Calculations with MS1, performed in VASP 6.6.1, are used to locate the pressure at which H2C9S2I2N2 (P-1) has a band gap of 1.703 eV, within 0.020 eV. All structures entered the calculations already relaxed, the relaxation having been done with r2SCAN+rVV10. Within this study, a crystal can be computed at 0, 2, 4 and 6 GPa only.

A first calculation at 6 GPa yields 1.346 eV.

Since the first run already used an extreme setting and its result came out too low, there was no choice about the direction of the next step. That step was 2 GPa, with a result of 1.570 eV.

The two latest results, joined by a straight line, suggest about -0.4 GPa. At 0 GPa, the closest available value, the calculation gives 1.689 eV.

With this result inside the tolerance, the search is complete after three runs.

The following table summarises each of these runs in turn, from the first to the last.

| pressure (GPa) | band gap (eV) |
|---|---|
| 6 | 1.346 |
| 2 | 1.570 |
| 0 | 1.689 |